**Finding the biaxial strain in the (100) plane that gives CdPb3Te4 (Imma) a chosen volume per atom**

Goal: find the biaxial strain in the (100) plane at which the volume per atom of CdPb3Te4 (Imma) equals 32.831 Å³ to within 0.070 Å³. Method: r2SCAN calculations in VASP. Runs can be done at -2.4, -1.6, -0.8 and 0 %, and at no other setting.

We start at 0 %. The result is 33.350 Å³.

At this point the result is too high. It is known that stretching a crystal usually gives it more volume. Applying this, the next setting is −0.8 %, and the run gives 32.866 Å³.

This result is within the tolerance, and the search ends after two runs.